Finding the biaxial strain in the (001) plane that gives ScIn3Cu4O8 (C2/m) a target minimum direct gap

Question: at which biaxial strain in the (001) plane does the minimum direct gap of ScIn3Cu4O8 (C2/m) reach 0.60 eV, within 0.01 eV? Calculations with PBE in Quantum ESPRESSO answer it. Runs are available only at -1.6, -0.8, 0, +0.8 and +1.6 %.

Run 1 at 0 % gives 0.72 eV. Too high. A second run at -1.6 % shows which way to go. It gives 0.84 eV. By a straight line through the last two results, the target lies near +1.60 %. So the next run is at +1.6 %. It gives 0.59 eV. That is close enough to 0.60 eV. Search done after three runs.